The task is to find which of 13 crystals of three elements has a mean nearest-neighbour distance of 2.85 Å, within 0.04 Å. The mean nearest-neighbour distance is calculated for one candidate at a time, with PBEsol in VASP.

The mean atomic mass is already known for every candidate and is listed below:

```
candidate  structure  mean atomic mass (u)
Sr3CaTe4       Pm-3m                 101.7
PtBiSb            R3                 175.3
GeSeS             Pc                  61.2
AlPtMo6        P-4m2                  99.7
ErCo3B2       P6/mmm                  60.9
Ti3Ru7W3         R3m                 107.9
NaFeS2      P4_12_12                  35.7
VFeO4           Cmcm                  28.5
Co4WMo         P-6m2                  85.9
AlGa2N3       Cmc2_1                  34.7
SrCd4S5         R-3m                  69.8
VPt4Ge         P-6m2                 150.6
In2Ag3Au3       Pmm2                 143.0
```

Earlier results for crystals of three elements show that those with a higher mean atomic mass mostly have a larger mean nearest-neighbour distance, and we use this to guide the choice of the next candidate.

1. We start with AlPtMo6 and obtain a mean nearest-neighbour distance of 2.53 Å.
2. Since the result is below the target, we turn to a crystal with a higher mean atomic mass, namely In2Ag3Au3 (143.0 u). It gives 2.86 Å.

In2Ag3Au3 meets the target of 2.85 Å with 2.86 Å, after two runs.